This memo sets out a search for the pressure giving Ge2TeSe (P4/mmm) a volume per atom of 22.97 Å³ within 0.03 Å³, using LDA calculations in CP2K. Only the settings 0, 0.5, 1, 1.5 and 2 GPa are available for calculation.

The first run, at 0 GPa, gives 23.32 Å³.
The value so far is too high. Since pressure lowers the volume per atom, the next setting is 1 GPa, on the side this indicates. It gives 22.97 Å³.
That lies within tolerance, and no further runs are needed.